**Finding the right thickness of a film with (11-20) faces for the band gap of GaBN2 (P3m1)**

Our aim was to tune the thickness of a film with (11-20) faces until the band gap of GaBN2 (P3m1) came within 0.03 eV of 3.16 eV. All runs were done in VASP with HSE06. The calculations could be done at 4.3, 5.7, 7.2 and 8.6 Å only.

The run at 7.2 Å comes out at 3.32 eV. This is higher than we want, and we need a second point to see which way to go. At 8.6 Å we get 3.33 eV. We went in the wrong direction there. Switching to the other side, at 5.7 Å, gives 3.16 eV. This is close enough to 3.16 eV, and we are done after three runs.

All of the runs described so far are summarised in the table below, in the order in which they were made.

| thickness (Å) | band gap (eV) |
|---|---|
| 7.2 | 3.32 |
| 8.6 | 3.33 |
| 5.7 | 3.16 |